# Finding the thickness of a hydrogen-capped film with (100) faces at which Si3Sn (Pmn2_1) reaches a target electron affinity

We look for the thickness of a hydrogen-capped film with (100) faces at which Si3Sn (Pmn2_1) has an electron affinity of 3.54 eV. A difference of 0.03 eV is allowed. The runs use WC in SIESTA 5.4.2. We can only run the calculation at 4, 6, 8.1 and 10.1 Å. No other settings are available.

The first setting is 4 Å. It gives 3.03 eV.

The first run used the setting at one end of the range, and its result was too low. Only settings on one side remain. The next run uses 8.1 Å and gives 3.55 eV.

The value matches 3.54 eV within the tolerance, and no further run is needed.